For Al2InAs3 (P3m1), I searched for the share of As replaced by P that sets its density to 4.4 g/cm³, within 0.1 g/cm³, using PBEsol in GPAW. The settings available to me were limited to 0, 33.3, 50, 83.3 and 100 %.

My first run, at 50 %, gives 3.9 g/cm³. Since the value is too low and one run cannot show the direction, I added a run at 33.3 %. It gives 4.1 g/cm³. Fitting a straight line to the last two runs points to about 8 %. The nearest setting, 0 %, gives 4.4 g/cm³. That is close enough to the target of 4.4 g/cm³, so the search ends after three runs.